Among 14 crystals of space group Pm that contain silicon, we look for a density of 4.546 g/cm³ within 0.200 g/cm³, calculating one candidate after another with MACE-MPA-0 in MACE 0.3.16. We start from the mean atomic mass of each candidate, already available and shown below.

| candidate | mean atomic mass (u) |
|---|---|
| Zr2TiNiSi4 | 50.17 |
| Ti2NiPtSi4 | 57.73 |
| ZrSiGeN4 | 35.42 |
| Ni6IrRuSi8 | 54.38 |
| Ni3PtSi4 | 60.44 |
| CoPtRu2Si4 | 71.06 |
| Pd2PtIrSi4 | 89.06 |
| CoIr5Si2Ge | 127.65 |
| LaTi3Si4 | 49.36 |
| ZrHfSiGeO8 | 41.54 |
| Li4Zn2SiGeO8 | 24.20 |
| Zr3CoRuWSi3 | 77.97 |
| TiPtRu2Si4 | 69.68 |
| HfSiGe2O8 | 39.99 |

Candidates are chosen using a trend seen in earlier results for crystals of space group Pm that contain silicon. Those with a higher mean atomic mass mostly show a higher density.

The calculation for CoIr5Si2Ge, the first candidate, yields a density of 15.439 g/cm³. This is too high, so the next candidate has a lower mean atomic mass: ZrSiGeN4, with 35.42 u. It gives 4.413 g/cm³. This crystal falls within the tolerance and is therefore the match. The search took two runs.